Question: for which share of P replaced by N is the lattice parameter c of GaAlP2 (P-4m2) equal to 5.48 Å, within 0.05 Å? I settle it with calculations at the PET-OMat-S level in UPET 0.3.1. Only the following settings can be computed: 0, 25, 50, 75 and 100 %.

A first run at 50 % yields 4.88 Å. The value is below the target. To learn which direction raises it, I run a second point at 100 % and get 4.47 Å. That moved away from the target. I turn back and run at 25 %, which gives 5.18 Å. The result improved but is not there yet, so I continue in the same direction to 0 %, finding 5.50 Å. This is within the tolerance, so the search ends here after four runs.

Here is the full list of runs, kept in the order I ran them.

| share replaced (%) | c (Å) |
|---|---|
| 50 | 4.88 |
| 100 | 4.47 |
| 25 | 5.18 |
| 0 | 5.50 |